Using PBEsol in VASP 6.6.1, we search for the pressure that brings the Fermi velocity of AlIr (CsCl type) to 4.58 ×10⁵ m/s, accepting any result within 0.02 ×10⁵ m/s. The available settings are 0, 2.5, 5 and 10 GPa, and any answer must come from this list.

At 2.5 GPa, the starting point, the result is 4.68 ×10⁵ m/s. The value is above the target. With only one point we cannot yet see the direction, so the next run was at 10 GPa, giving 4.95 ×10⁵ m/s. Taking a straight line through the last two runs, we expect the target near −0.3 GPa. The run at 0 GPa, the nearest setting available, gives 4.58 ×10⁵ m/s. That meets the target of 4.58 ×10⁵ m/s within the tolerance, which ends the search after three runs.